We ask which of 9 crystals that contain mercury has an effective electron mass of 0.142 mₑ, within 0.020 mₑ. The effective electron mass is calculated with GLLB-SC in GPAW, one candidate at a time. Structural relaxation had been carried out beforehand with r2SCAN, and these structures were used without change. The minimum direct gap of every candidate is already known from earlier calculations and is collected below.

| candidate | structure | minimum direct gap (eV) |
|---|---|---|
| HgSe | P3_221 | 1.85 |
| HgS | P3_221 | 2.80 |
| Ga2HgSe4 | I-4 | 1.84 |
| MgIn4HgS8 | F-43m | 2.17 |
| Hg2PbTe2Se | Imm2 | 0.97 |
| Zn3HgTe4 | P3m1 | 0.83 |
| Mg2Cd3Hg3Te8 | P222 | 1.11 |
| Mg2Cd3Hg3Se8 | P222 | 1.24 |
| Cd3HgSe2S2 | Cm | 1.12 |

The choice of candidates is guided by earlier results for crystals that contain mercury, in which a larger minimum direct gap usually came with a larger effective electron mass.

A first calculation on Mg2Cd3Hg3Te8 yields 0.080 mₑ. Since the value is too low, we move to a crystal with a larger minimum direct gap, namely Mg2Cd3Hg3Se8 at 1.24 eV. Its result is 0.098 mₑ. Being below the target, this result leads us to HgSe, which has a larger minimum direct gap of 1.85 eV. The calculation returns 0.631 mₑ. Being above the target, this result leads us to Ga2HgSe4, which has a smaller minimum direct gap of 1.84 eV. The calculation returns 0.139 mₑ. That crystal meets the target within the tolerance, so the search concludes here, having taken four runs.